I wanted to find the pressure at which the density of InGaZnO4 (R3m) reaches 6.73 g/cm³, within 0.02 g/cm³, using r2SCAN calculations in the unnamed plane-wave code. Only the settings 0, 2.5, 5 and 10 GPa are open to me for calculations.

At 5 GPa, the first result was 6.56 g/cm³. The value so far is too low. Since pressure raises the density, I moved to 10 GPa, which gave 6.72 g/cm³. The result lies within the tolerance of the target, so no further runs are needed.